We seek the biaxial strain in the (001) plane at which Ta5NbN6 (Imm2) has a volume per atom of 11.668 Å³. A deviation of 0.020 Å³ is accepted. The volume per atom is calculated with PBE, using VASP. Calculations are available only at the following settings: -0.8, 0, +0.8 and +1.6 %.

We begin at 0 %. The result is 11.540 Å³. So far the result is too low. It is known that stretching a crystal usually gives it more volume. The search therefore moves to +1.6 %. The value there is 11.781 Å³. On a linear estimate, the target lies at about +0.85 %. The nearest setting we can use is +0.8 %. There the value is 11.660 Å³. The target of 11.668 Å³ is thus met. The search required three runs.